# Screening bismuth-doped crystals for a target change in volume per atom

A search was undertaken among 16 bismuth-doped crystals for a change in volume per atom of 2.6 %, within 0.3 %. Candidates are treated individually, with PBEsol in VASP 6.6.1. The candidates and their distances to the site's neighbours, as known from earlier calculations, are summarised below.

```
candidate,crystal structure,defect,mean distance to neighbours (Å)
LaMg4Si3,P4/mmm,"Bi-doped, cell of 32 atoms",2.9070
Si7Sn,Amm2,"Bi-doped, cell of 32 atoms",2.6283
Sn2TiO4,P4_2/mbc,"Bi-doped, cell of 28 atoms",2.2862
Ga3SbAsP,P3m1,"Bi-doped, cell of 24 atoms",2.6368
Ta2NbN3,P-62m,"Bi-doped, cell of 36 atoms",2.3508
ZnCu2SiSe4,I-4,"Bi-doped, cell of 32 atoms",2.7224
Zn4GeSnO8,F-43m,"Bi-doped, cell of 28 atoms",2.3162
Si5GeN8,Pm,"Bi-doped, cell of 28 atoms",2.1185
Si2Ge3SnN8,Imm2,"Bi-doped, cell of 28 atoms",2.2422
AlB2Sb2As,P3m1,"Bi-doped, cell of 24 atoms",2.3697
Nb2CN,P-3m1,"Bi-doped, +2% biaxial strain in the (0001) plane, cell of 36 atoms",2.4164
Mg2GeSnO6,R3,"Bi-doped, cell of 40 atoms",2.2124
CdPbSe2,R-3m,"Bi-doped, cell of 28 atoms",2.9645
ZrHfN2,P-3m1,"Bi-doped, cell of 32 atoms",2.4313
SnSeS,Imma,"Bi-doped, cell of 24 atoms",2.7702
MgZnCd3Te5,R3m,"Bi-doped, cell of 30 atoms",2.8115
```

For bismuth-doped crystals, a larger distance to the site's neighbours has mostly been accompanied by a smaller change in volume per atom in earlier results. This relation is used to direct the search.

The first candidate is Bi-doped Zn4GeSnO8, whose change in volume per atom comes out as 7.7 %. Because the result is too high, a candidate with a larger distance to the site's neighbours followed, namely Bi-doped LaMg4Si3 with 2.9070 Å. The calculated value is 2.7 %. As this agrees with the target of 2.6 %, the crystal in question is the one sought, found after two runs.